Which of 14 crystals that contain ruthenium has a maximum zone-centre phonon frequency without LO shift of 635.9 cm⁻¹, within 20.0 cm⁻¹? The maximum zone-centre phonon frequency without LO shift is calculated with MACE-MPA-0 in MACE, one candidate at a time.

The table below lists the mean nearest-neighbour distance of each candidate from earlier calculations.

| candidate | structure | mean nearest-neighbour distance (Å) |
|---|---|---|
| Sr2ScRuO6 | Fm-3m | 2.153 |
| RuMoSiC | P3m1 | 2.252 |
| TaCo5CuRu | Pmm2 | 2.529 |
| RuMoN2 | P4/mmm | 2.118 |
| La4Mn3RuSi4 | Pmm2 | 2.652 |
| Sr2HfRuO6 | C2/m | 2.132 |
| NiRu5 | P-6m2 | 2.618 |
| SrEuAl6Ru4 | P6/mmm | 2.659 |
| Ru2SnPb3O9 | P4/mmm | 2.170 |
| Nb2RuWC4 | Pmm2 | 2.206 |
| NbRu3O8 | Cmmm | 1.989 |
| Co3IrRu | I4mm | 2.532 |
| RuPb2BiO6 | Fm-3m | 2.203 |
| TaAlCoRu | P4mm | 2.611 |

Among crystals that contain ruthenium, a larger mean nearest-neighbour distance has mostly gone with a lower maximum zone-centre phonon frequency without LO shift in earlier results, and the search uses this as a guide.

Starting with TaAlCoRu, the result is 338.0 cm⁻¹. The result falls short of the target. The next candidate therefore has a smaller mean nearest-neighbour distance: Nb2RuWC4 (2.206 Å), which gives 540.0 cm⁻¹. A straight line through the last two results puts the target at a mean nearest-neighbour distance of about 2.014 Å. Of the remaining candidates, NbRu3O8 comes nearest (1.989 Å) and gives 642.8 cm⁻¹. This crystal meets the target of 635.9 cm⁻¹ within the tolerance, and the search stops.